Tuning the minimum direct gap of PtS (P4_2/mmc) by strain along [001] under uniaxial stress

I need the strain along [001] under uniaxial stress at which PtS (P4_2/mmc) has a minimum direct gap of 0.485 eV, with a tolerance of 0.005 eV. To find it I ran PBEsol calculations in VASP 6.6.1 at several settings. Runs are available only at -0.5, 0, +0.5 and +1 %.

At 0 % the result is 0.456 eV. Too low. A single run gives no direction, so I added a run at +0.5 % and got 0.424 eV.

From the last two runs, a linear estimate points to about -0.45 %, so I chose -0.5 % as the nearest available setting. It gives 0.488 eV. This value is acceptable, and I stopped the search.